### Which of the crystals with the fluorite structure reaches the wanted minimum optical phonon frequency?

Our aim is a crystal with a minimum optical phonon frequency of 117 cm⁻¹, within 8 cm⁻¹, among 12 crystals with the fluorite structure. We calculate candidates one after the other with r2SCAN in VASP. For each candidate, the mean nearest-neighbour distance is already known from earlier calculations:

<table>
<tr><th>candidate</th><th>mean nearest-neighbour distance (Å)</th></tr>
<tr><td>ScH2</td><td>2.07</td></tr>
<tr><td>NiW2</td><td>2.48</td></tr>
<tr><td>NiGe2</td><td>2.46</td></tr>
<tr><td>PtSi2</td><td>2.50</td></tr>
<tr><td>CeO2</td><td>2.35</td></tr>
<tr><td>NiAs2</td><td>2.52</td></tr>
<tr><td>PtPb2</td><td>2.93</td></tr>
<tr><td>NiSi2</td><td>2.33</td></tr>
<tr><td>PdSi2</td><td>2.50</td></tr>
<tr><td>PbF2</td><td>2.56</td></tr>
<tr><td>IrSn2</td><td>2.76</td></tr>
<tr><td>SnO2</td><td>2.20</td></tr>
</table>

The search relies on earlier results for crystals with the fluorite structure, in which a larger mean nearest-neighbour distance mostly comes with a lower minimum optical phonon frequency. First we calculate CeO2 and obtain 271 cm⁻¹. The result is too high, so we move to a crystal with a larger mean nearest-neighbour distance: PtSi2, with 2.50 Å. It gives 257 cm⁻¹. Too high. We therefore turn to PbF2, whose mean nearest-neighbour distance is larger at 2.56 Å, and obtain 115 cm⁻¹. With this result the crystal matches 117 cm⁻¹, and the search stops after three runs.